# Finding a target volume per atom among crystals of 5 elements

Question: which of 13 crystals of 5 elements reaches a volume per atom of 13.423 Å³, within 0.300 Å³? Candidates are taken one by one and calculated with HSE06+D3(BJ) in the unnamed code.

Each candidate's mean atomic mass is known beforehand:

```
candidate               mean atomic mass (u)
CuH12C4I2N20 (P4nc)                    16.86
HgH4C3NCl2 (P-1)                       29.60
ZnH10C10Br4N2 (P2_1/c)                 20.12
HgH4C3NF2 (P-1)                        26.61
HC5SIO (P2_1/c)                        26.22
PH2C8SF3 (P-1)                         14.54
TeH2C6S2I2 (P-1)                       39.97
H2SeC6S2I2 (P-1)                       36.23
CuH12C4N20F2 (P4nc)                    11.33
CuH12C4N20Cl2 (P4nc)                   12.17
H3C8NOF2 (P2_1/c)                      11.14
HgH4C3Br2N (P-1)                       37.68
PH2SeC8F3 (P-1)                        17.67
```

For crystals of 5 elements, earlier results suggest that mean atomic mass and volume per atom rise together: a higher mean atomic mass usually means a larger volume per atom. This is how the candidates are chosen. The search begins with TeH2C6S2I2, whose volume per atom is 19.128 Å³. Since the value lies above the target, we take ZnH10C10Br4N2, whose mean atomic mass is lower at 20.12 u. Its result is 13.527 Å³. ZnH10C10Br4N2 meets the target with 13.527 Å³, after two runs.